### Which of the indium-doped crystals has the wanted maximum gap near the Fermi level

I looked for a crystal among 12 indium-doped crystals with a maximum gap near the Fermi level of 0.698 eV within 0.100 eV, calculating one candidate at a time with LDA in VASP 6.6.1. Below is the change in volume per atom of each candidate, taken from earlier calculations.

| candidate | crystal structure | defect | change in volume (%) |
|---|---|---|---|
| SiGeO4 | Cmmm | In-doped, cell of 24 atoms | 5.282 |
| ZnCd3S4 | P-43m | In-doped, cell of 32 atoms | 1.208 |
| MgZn2CdO4 | Pmm2 | In-doped, −3% biaxial strain in the (100) plane, cell of 32 atoms | 0.414 |
| Ga5As4P | I-4 | In-doped, cell of 30 atoms | 1.462 |
| Cd6TeSe5 | R3 | In-doped, cell of 24 atoms | 1.268 |
| SnSiO4 | Cmmm | In-doped, cell of 24 atoms | 1.351 |
| Al2O3 | R-3 | In-doped, cell of 40 atoms | 3.394 |
| Al2CdS4 | spinel | In-doped, cell of 28 atoms | 0.706 |
| Si2GeO6 | C2 | In-doped, cell of 36 atoms | 2.851 |
| ZnCdSeS | P3m1 | In-doped, cell of 36 atoms | 1.067 |
| ScZnAlO4 | R3m | In-doped, cell of 28 atoms | 1.160 |
| Si3N4 | I-43d | In-doped, cell of 28 atoms | 4.514 |

Earlier results for indium-doped crystals show that those with a larger change in volume per atom mostly have a larger maximum gap near the Fermi level. I used this to choose the candidates.

The first candidate is In-doped ZnCdSeS, with a maximum gap near the Fermi level of 0.881 eV.

The value is too high, so a smaller change in volume per atom is needed. In-doped Al2CdS4, at 0.706 %, gives 1.821 eV.

Against the rule of thumb, In-doped Al2CdS4 moved the value away from the target. The change in volume per atom evidently does not decide alone. I continued from there. Since the value is too high, the next choice is In-doped MgZn2CdO4, whose change in volume per atom is smaller at 0.414 %. The result is 0.729 eV.

This is the crystal in question. The search is finished after three runs.